The aim was to find which of 8 crystals of space group P-3m1 that contain germanium had a band gap of 0.9 eV, within 0.1 eV. The band gap was calculated with HSE06 in VASP for one candidate at a time. The calculations used structures that had previously been relaxed with PBE.

Values of the mean atomic mass, already known for every candidate, are given in the table below.

| candidate | mean atomic mass (u) |
|---|---|
| Mg2GeSe3 | 59.7 |
| GeSn2Te3 | 115.5 |
| Ge2PbSe3 | 98.2 |
| Si2Ge | 42.9 |
| SiGeO4 | 27.5 |
| GeSn2Te2Se | 107.4 |
| SiGe2 | 57.8 |
| SiGe3 | 61.5 |

For crystals of space group P-3m1 that contain germanium, previous results indicated that the mean atomic mass and the band gap mostly moved in opposite directions, those with a higher mean atomic mass having a smaller band gap. This informed the selection.

For Si2Ge, the first candidate, the calculated band gap was 1.2 eV. Being too high, the result led to the choice of SiGe2, a crystal with a higher mean atomic mass of 57.8 u, which yielded 0.9 eV. The value agreed with the target of 0.9 eV, so this crystal was taken as the one sought.